The target is a volume per atom of 32.59 Å³ for BiSbTe3 (P2_1/m), with a tolerance of 0.02 Å³. Runs with LDA in VASP are made at different values of the biaxial strain in the (001) plane until it is met. Runs can be carried out at -1, -0.5, 0, +0.5 and +1 %, and at no other setting.

The first setting tried is 0 %. It gives 32.36 Å³. The value so far is too low. It is known that stretching a crystal usually gives it more volume. The next run therefore uses +0.5 %, which gives 32.48 Å³. A linear estimate from the last two results points to about +0.96 %. The closest setting that can be used is +1 %. It yields 32.59 Å³. The target of 32.59 Å³ is thus met within the tolerance. The search ends after three runs.